# The minimum direct gap across crystals that contain indium and the choice of a candidate

The aim of this numerical experiment is to find, among 9 crystals that contain indium, one whose minimum direct gap is 0.187 eV within 0.040 eV. The minimum direct gap is calculated with LDA in PySCF, one candidate at a time. The geometries entering the calculations had been obtained earlier by relaxation with r2SCAN+D3(BJ).

For every candidate the mean atomic mass is known in advance, and it is given in the table below.

| candidate | structure | mean atomic mass (u) |
|---|---|---|
| ScInS3 | P3m1 | 51 |
| ScInSe3 | P3m1 | 79 |
| InTe | P-6m2 | 121 |
| InS | C2/m | 73 |
| InS | P6_3/mmc | 73 |
| ScInTe3 | P3m1 | 109 |
| InSbSe3 | R3m | 95 |
| InS | P-6m2 | 73 |
| InB5N6 | P-62m | 21 |

Among crystals that contain indium, a higher mean atomic mass has in earlier results mostly gone together with a smaller minimum direct gap. The search uses this to decide which candidate to try.

As the first candidate we take InSbSe3. Its minimum direct gap comes out at 0.643 eV.

To bring the value down toward the target, a crystal with a higher mean atomic mass is chosen next: InTe, at 121 u, which gives 0.159 eV.

This lies within the tolerance around the target of 0.187 eV, so this crystal is the one sought, found after two runs.